## Finding the pressure at which LaB2ClO4 (P-1) reaches a target minimum direct gap

The question: at which pressure does the minimum direct gap of LaB2ClO4 (P-1) reach 5.63 eV, within 0.03 eV? We answer it with r2SCAN calculations in VASP 6.6.1. The crystal structures were relaxed beforehand with PBEsol. Runs are possible only at 0, 4, 8 and 12 GPa.

The search begins at 0 GPa, where the value is 5.30 eV. As the first run was made at an end of the range and fell short, there is just one direction left to explore. Trying 4 GPa gives 5.56 eV.

That moved toward the target but did not reach it. We continue to 8 GPa, which gives 5.72 eV. The search ends without a match. The target of 5.63 eV falls between the results for 4 GPa and 8 GPa. These are neighbouring settings, but both miss the tolerance. We report 4 GPa, which gives 5.56 eV. Linear interpolation puts the target near 5.8 GPa.

All runs so far are collected in the table below, in order.

```json
[
  {"pressure (GPa)": 0, "minimum direct gap (eV)": 5.30},
  {"pressure (GPa)": 4, "minimum direct gap (eV)": 5.56},
  {"pressure (GPa)": 8, "minimum direct gap (eV)": 5.72}
]
```